### Selecting one of the crystals of space group Pmm2 by its formation energy

The aim is to find, among 10 crystals of space group Pmm2, a crystal whose formation energy is -1.9462 eV/atom within 0.1000 eV/atom. Each candidate is calculated in turn with LDA in VASP 6.6.1.

For each candidate, the mean nearest-neighbour distance has been calculated before. These values are summarised in the table that follows.

| candidate | mean nearest-neighbour distance (Å) |
|---|---|
| NbPb2BiO6 | 2.0667 |
| Cu3Au3Sb2 | 2.6128 |
| YBiCl2O2 | 2.4659 |
| Al4AsP3 | 2.3669 |
| Ag3Pd3Sn2 | 2.8137 |
| Ag3Au3Sn2 | 2.8951 |
| Ga4AsP3 | 2.3463 |
| In4AsP3 | 2.5361 |
| RbLiTa2O6 | 2.0187 |
| Ag5PdSn2 | 2.8224 |

Among crystals of space group Pmm2, a larger mean nearest-neighbour distance mostly goes with a higher formation energy. This is known from earlier results. We use it to choose the next candidate. The first calculation, for Ag3Pd3Sn2, gives -0.2691 eV/atom. The value lies above the target. The next choice is Al4AsP3, with a smaller mean nearest-neighbour distance of 2.3669 Å. It gives -0.5674 eV/atom. Since the value is too high, RbLiTa2O6 is taken next for its smaller mean nearest-neighbour distance of 2.0187 Å. The result is -2.9860 eV/atom. A straight line through the last two results puts the target at a mean nearest-neighbour distance of about 2.1684 Å. Of the remaining candidates, NbPb2BiO6 comes nearest, with 2.0667 Å. It gives -1.9329 eV/atom. This value is within the tolerance. The search ends with this crystal, after four runs.